Which of 15 crystals of space group P2 has a transverse speed of sound of 2.61 km/s, within 0.05 km/s? The transverse speed of sound is calculated with MACE-MPA-0+D3(BJ) in MACE 0.3.16, one candidate at a time.

Previous calculations provide the following mean nearest-neighbour distance for the candidates.

| candidate | mean nearest-neighbour distance (Å) |
|---|---|
| K5NaSb2O8 | 2.2150 |
| YScTa2O8 | 1.9720 |
| Hf2TiSnO8 | 2.0086 |
| TaNbAl2O8 | 1.9048 |
| K3Na3Sb2O8 | 2.1798 |
| Y2TaNbO8 | 1.9877 |
| KNa5Sb2O8 | 2.1382 |
| HfSi2SnO8 | 1.8237 |
| Lu2TaNbO8 | 1.9747 |
| LuScTa2O8 | 1.9665 |
| AlGa5SbAs5 | 2.4713 |
| La2TaNbO8 | 2.0109 |
| Y2TaSbO8 | 2.0031 |
| LuYTa2O8 | 1.9793 |
| In8As5P3 | 2.5909 |

The search is guided by earlier results for crystals of space group P2, in which a larger mean nearest-neighbour distance mostly came with a lower transverse speed of sound. The search starts with Y2TaNbO8, which gives 3.18 km/s. Too high. A crystal with a larger mean nearest-neighbour distance is chosen, K5NaSb2O8 (2.2150 Å), and gives 2.64 km/s. This matches 2.61 km/s within the tolerance. The search ends here.